**Adjustment of biaxial strain in the (10-10) plane to obtain a prescribed density for Lu3CuTe2S3 (P-62m)**

It is to be determined at which biaxial strain in the (10-10) plane the density of Lu3CuTe2S3 (P-62m) reaches 4.72 g/cm³, within 0.01 g/cm³. This is answered by calculations with MACE-MPA-0 in MACE. The available settings are limited to -3, -1.5, 0, +1.5 and +3 %, and no runs are possible at other values.

The initial setting is -3 %, for which the calculation gives 4.92 g/cm³. Because stretching a crystal usually lowers its density and the current value is too high, -1.5 % is chosen for the next run. It yields 4.84 g/cm³. Moving on in the same direction, a run at 0 % is made, giving 4.79 g/cm³.

A straight line through the last two runs reaches the target at about +2.1 %. The nearest available setting, +1.5 %, is used next and gives 4.76 g/cm³. A linear estimate places the target at about +3.5 %. Since +3 % is the nearest setting available, the next run is made there, with a result of 4.72 g/cm³. This result is accepted as within the tolerance, and the search is concluded.